### Finding the biaxial strain in the (001) plane that gives MgZn5O6 (Cm) a chosen in-plane stress

Calculations with rigid-ion Morse in LAMMPS 22 Jul 2025 seek the biaxial strain in the (001) plane at which the in-plane stress of MgZn5O6 (Cm) equals -2.73 GPa, within 0.30 GPa. Runs can be made at -1.6, -0.8, +0.8 and +1.6 % only.

At +1.6 %, the first result is 2.54 GPa.

The result so far was too high. Since more stretching needs more tensile stress, the next run used +0.8 %. It gave 1.30 GPa.

By a linear estimate, the target lies at about -1.80 %. The run is made at -1.6 %, the nearest possible setting. It yields -2.77 GPa.

The value is within the tolerance of the target, so the search stopped.